Aim: find the biaxial strain in its plane at which the ionisation energy of GeSn2Se6 (single layer) reaches 6.28 eV, within 0.02 eV. Calculations with PBE in CP2K 2026.2 answer this. Calculations can be done at 0, +1.5, +3 and +6 % and at no other setting.

Start at 0 %. The run gives 6.13 eV. The value from the first run is too low. That run used an extreme setting, so only one direction is left. We take +3 % next. The result is 6.38 eV. A straight line through the last two runs reaches the target at about +1.8 %. The nearest available setting is +1.5 %. It gives 6.27 eV. This lies within the tolerance. The search is complete after three runs.